Finding a wanted bulk modulus among crystals of four elements

Which of 11 crystals of four elements has a bulk modulus of 61.29 GPa, within 5.00 GPa? The bulk modulus is calculated one candidate at a time with r2SCAN in VASP 6.6.1.

Earlier calculations give the formation energy for each candidate. These values are listed below.

```
candidate,structure,formation energy (eV/atom)
AlGa3SbAs3,R3m,-0.402
KLaHf2O6,P4/mmm,-3.649
GaIn2AsP2,Cm,-0.388
AlIn3Sb3N,P3m1,0.054
LaYSi2O7,C2,-3.522
BeAg2GeS4,I-42m,-0.490
In2Ag2Te3Se,C2,-0.410
MgSnPbS3,P3m1,-0.852
Al2CuAgO4,P-6m2,-2.285
ScGaAg2S4,I-42m,-0.943
Nb4Co4SiGe3,P-43m,-0.559
```

Earlier results for crystals of four elements show that those with a higher formation energy mostly have a lower bulk modulus. This guides the choice.

The search begins with In2Ag2Te3Se. The calculated bulk modulus is 43.64 GPa. The value is below the target, so we pick a lower formation energy. ScGaAg2S4 has −0.943 eV/atom and gives 65.46 GPa. This crystal matches the target. No further candidates are needed.